The question is which of 10 crystals that contain selenium has a band gap of 0.82 eV, within 0.07 eV. We calculate the band gap with RPBE+D3 in GPAW 26.7.0, one candidate at a time. The crystal structures were relaxed beforehand with PBE, a different method from the one used for these values.

The candidates and their known mean atomic mass are listed in the table.

<table>
<tr><th>candidate</th><th>structure</th><th>mean atomic mass (u)</th></tr>
<tr><td>MgZnSe2</td><td>P6_3mc</td><td>61.91</td></tr>
<tr><td>ZnCdTeSe</td><td>R3m</td><td>96.09</td></tr>
<tr><td>MgZnSeS</td><td>P3m1</td><td>50.18</td></tr>
<tr><td>AuSbSe2</td><td>C2/m</td><td>119.17</td></tr>
<tr><td>AlGa3Se6</td><td>Cm</td><td>71.00</td></tr>
<tr><td>CdHgTeSe</td><td>R3m</td><td>129.89</td></tr>
<tr><td>ZnHgTeSe</td><td>Pmm2</td><td>118.14</td></tr>
<tr><td>MgZnSe2</td><td>P3m1</td><td>61.91</td></tr>
<tr><td>MgHgTeSe</td><td>Pmm2</td><td>107.87</td></tr>
<tr><td>CdHgTeSe</td><td>Pmm2</td><td>129.89</td></tr>
</table>

Earlier results for crystals that contain selenium show that those with a higher mean atomic mass mostly have a smaller band gap. We use this to guide the choice of candidates. The first candidate is ZnHgTeSe, and its band gap comes out as 0.00 eV. Too low. We therefore moved to a lower mean atomic mass and took AlGa3Se6, with 71.00 u. It yields 0.81 eV. With this value inside the tolerance, the search is complete and this crystal is the answer.